Sought: the share of In replaced by B at which the Debye temperature of InAs (zinc blende) reaches 337.4 K, within 20.0 K. This is answered by calculations with PBEsol in Quantum ESPRESSO 7.5. Runs can be performed at the following settings only: 0, 25, 50, 75 and 100 %.

The first run is made at 0 %. Result: 237.4 K. An extreme setting was used first and produced a result below the target. Only one side of the range is left to search. 25 % gave 276.2 K. A linear estimate from the last two runs puts the target near 64 %. The closest setting available is 75 %, which gives 444.2 K. A straight line through the two latest results meets the target at about 43 %. The setting 50 % is taken as nearest and gives 337.0 K. With this, the target of 337.4 K is matched within the tolerance. The search ends here.